Finding the right biaxial strain in the (100) plane for a chosen density in Hf2TiSnS8 (Cm)

At what biaxial strain in the (100) plane does the density of Hf2TiSnS8 (Cm) reach 5.185 g/cm³, to within 0.020 g/cm³? Calculations with MACE-MPA-0+D3(BJ) in MACE 0.3.16 answer the question. The calculations can only be run at a fixed set of settings, however: -3, -1.5, 0, +1.5 and +3 %.

The first run, at 0 %, gives 5.129 g/cm³. Because stretching a crystal usually lowers its density, a value that is too low points towards -1.5 %. Running that setting yields 5.223 g/cm³. No setting meets the target of 5.185 g/cm³. It lies between the values for the adjacent settings -1.5 % and 0 %, and both fall outside the tolerance. -1.5 % comes closest, with 5.223 g/cm³. A simple linear interpolation puts the crossing point at around -0.9 %.